### Dependence of the density of GaInTeS (Pm) on biaxial strain in the (001) plane

The aim is the biaxial strain in the (001) plane giving GaInTeS (Pm) a density of 4.68 g/cm³, within 0.01 g/cm³, found by AM05 calculations in VASP. The computed data cover only the settings 0, +0.8, +1.6 and +2.4 %.

The first run, at 0 %, gives 4.80 g/cm³.

With the current value too high, the search moves to +0.8 %, because stretching a crystal usually lowers its density. This setting gives 4.76 g/cm³.

By a straight line through the two latest runs, the target lies at about +2.40 %, so +2.4 % is next, giving 4.68 g/cm³.

The target of 4.68 g/cm³ is thus met within the tolerance.